# The strain normal to the plane of MgSiO3 (R3c) as a function of biaxial strain in the (0001) plane

Calculations with rigid-ion Morse in LAMMPS are used to answer one question: at which biaxial strain in the (0001) plane does MgSiO3 (R3c) reach a strain normal to the plane of 1.59 %, within 0.10 %? The choice is restricted. Runs are possible at -2.4, -1.2, +1.2 and +2.4 %, and not at values in between.

The search begins at +2.4 %, and this run gives -1.24 %. Here the result is too low. Since a crystal that is stretched in a plane usually gets thinner across it, we can tell where to look rather than guess. The next run uses -1.2 %, and it yields 0.76 %. Following the straight line through the last two runs leads to about -2.7 %. So the next run is at -2.4 %, which yields 1.60 %. We are now within the tolerance, and the search is complete.